I looked for a crystal among 12 crystals of four elements with an elastic constant C44 of 36.4 GPa, within 4.0 GPa, calculating the elastic constant C44 for one candidate at a time with SevenNet-0 in SevenNet. For reference, the candidates and their volume per atom, known from earlier calculations, are:

| candidate | volume per atom (Å³) |
|---|---|
| HfTiCN (P4/mmm) | 11.098 |
| La6ZnInC2 (P4/mmm) | 28.378 |
| ZrVRuSi2 (I-4m2) | 15.328 |
| MgAl4CdO8 (F-43m) | 10.310 |
| Cd6TeSeS4 (P3m1) | 28.370 |
| Mg3Cd3Se2S4 (P3m1) | 25.976 |
| MgZn5Se3S3 (P3m1) | 22.392 |
| LiYRhSb (F-43m) | 18.549 |
| Al4SbAsP2 (P-42m) | 23.279 |
| CrFeCoGe (F-43m) | 11.646 |
| TiTaCo3Ru3 (P-4m2) | 13.345 |
| CoPtW8Si2 (P422) | 14.900 |

Earlier results for crystals of four elements show that those with a larger volume per atom mostly have a lower elastic constant C44. I used this to guide the choice of the next candidate.

1. The elastic constant C44 of HfTiCN, the first candidate, is 107.3 GPa.
2. Since the result exceeds the target, the next candidate has a larger volume per atom. I took Al4SbAsP2 (23.279 Å³) and obtained 38.9 GPa.

This crystal is therefore the one I was looking for.